Among 9 crystals that contain antimony, which one has an effective electron mass close to 0.48 mₑ? We accept anything within 0.03 mₑ. Each run is an RPBE calculation in GPAW. The geometries were fixed in advance. They had been relaxed with PBEsol. Earlier calculations already give the band gap for each candidate. The table shows them.

| candidate | structure | band gap (eV) |
|---|---|---|
| InAlSb2 | P3m1 | 0.6 |
| ScGaSb2 | P3m1 | 0.5 |
| TaSbO5 | Amm2 | 1.4 |
| Al6Sb5As | Pm | 0.8 |
| NaSbF6 | Fm-3m | 4.9 |
| Sr2GaSbO6 | Fm-3m | 1.2 |
| Al5Ga2InSb2As6 | Pm | 0.7 |
| Al3InSb2As2 | Pm | 0.7 |
| LiSbS2 | R-3m | 1.0 |

Earlier results for crystals that contain antimony show a trend. Those with a larger band gap mostly have a larger effective electron mass. We use this to guide the choice.

The first candidate is Sr2GaSbO6. Its effective electron mass comes out at 0.20 mₑ. The value is below the target. Next comes a crystal with a larger band gap: TaSbO5, at 1.4 eV. Its result is 0.48 mₑ. That is close enough to the target. This crystal is the one, and it took two runs to find.